Target: a shear modulus of 27.72 GPa, within 3.00 GPa. Candidates: 12 crystals that contain aluminium. Method: PET-OMAD-S in UPET 0.3.1, one candidate per run. Earlier calculations give the formation energy of each candidate:

| candidate | formation energy (eV/atom) |
|---|---|
| Zr4AlCdC2 (P-6m2) | -0.67 |
| BaSrAl8 (C2/m) | -0.21 |
| Sc3Al2InN6 (P-1) | -1.37 |
| Ti2TaNbAl4 (I4/mmm) | -0.33 |
| TiAl6W (P4/mmm) | -0.28 |
| Al2AsP (P4/mmm) | -0.28 |
| AlRh (NiAs type) | -0.76 |
| NbAlCu2 (Heusler) | -0.07 |
| Al4Ru3Os (Im-3m) | -0.56 |
| AlGa3As2P2 (Pm) | -0.39 |
| Al6Sb5As (Pm) | -0.16 |
| Al5W (P6_322) | -0.14 |

For crystals that contain aluminium, earlier results link a higher formation energy to a lower shear modulus in most cases. Candidates are chosen with this in mind.

The search starts with Al2AsP, which gives 35.08 GPa.

This is too high, so the next candidate has a higher formation energy: Al6Sb5As, with -0.16 eV/atom. It gives 29.42 GPa.

This crystal is the one sought, and the search stops after two runs.